## Setting biaxial strain in the (001) plane so that SiO2 (C2) has the wanted band gap

Target: a band gap of 6.521 eV for SiO2 (C2), with a tolerance of 0.008 eV. The setting to vary is the biaxial strain in the (001) plane, and the calculations use revPBE in GPAW. The crystal structures had been relaxed with PBEsol before these calculations. The settings available for the runs are -2, -1, 0, +1 and +2 %, and no others.

The first run, at 0 %, gives 6.566 eV. Too high so far. To learn which way to move, we add a run at -2 %, which gives 6.594 eV. This moved away from the target. We switch to the other side and run at +2 %, which gives 6.439 eV. Between 0 % and +2 % the value crosses the target, so we place the next run at +1 %. The result is 6.517 eV. The result matches the target within the tolerance, so we stop here.